**Finding the number of layers that gives SnO (Pnma) a chosen ionisation energy**

For SnO (Pnma), the number of layers is sought at which the ionisation energy comes to 5.043 eV (within 0.030 eV). The runs use optB88-vdW in CP2K 2026.2. The crystal structures were relaxed beforehand with rVV10. Runs are possible only at the following settings: 1, 2, 3 and 4 layers.

Starting at 2 layers, the result is 5.290 eV.
This is too high, and one run does not show which way to go. A second run at 4 layers gives 5.044 eV.
This matches the target of 5.043 eV within the tolerance, so the search ends after two runs.